Target: a band gap of 3.805 eV for H2C4SN (P2_1/c), within 0.020 eV. I vary the pressure and calculate with HSE06+D3, using VASP. The available settings are 0, 1.5, 3, 4.5 and 6 GPa, and nothing in between.

First run, at 0 GPa: 3.872 eV. I started at one end of the available settings and the value was too high. Every remaining setting lies on one side. With 3 GPa the value is 3.603 eV.

The results at 0 GPa and 3 GPa bracket the target. At 1.5 GPa, between them, I get 3.754 eV. There is no setting to report. The target sits between the results for the adjacent settings 0 GPa and 1.5 GPa, and neither is close enough. Of the two, 1.5 GPa is closer (3.754 eV). On a straight line between them, 3.805 eV corresponds to about 0.9 GPa.